At which pressure does the band gap of WMoSeS3 (P3m1) reach 0.580 eV, within 0.010 eV? Calculations with LDA in Elk 10.4.9 answer this. The crystal structures were relaxed beforehand with PBE+D3(BJ), a different method from the one used for these values. Calculations are available only at the following settings: 0, 1, 2 and 3 GPa.

Our starting point is 0 GPa, which gives 0.674 eV. Since the first run already sat at one end of the range of settings and its value was too high, the remaining candidates all lie on one side of it. Of these, 1 GPa comes next, and it gives 0.605 eV. The change was in the right direction but not large enough. So we move further, to 2 GPa, which gives 0.548 eV. No available setting meets the target. The neighbouring settings 1 GPa and 2 GPa give results on either side of 0.580 eV, yet both fall outside the tolerance. The nearest is 1 GPa, with 0.605 eV, and linear interpolation between the two places the target at about 1.4 GPa.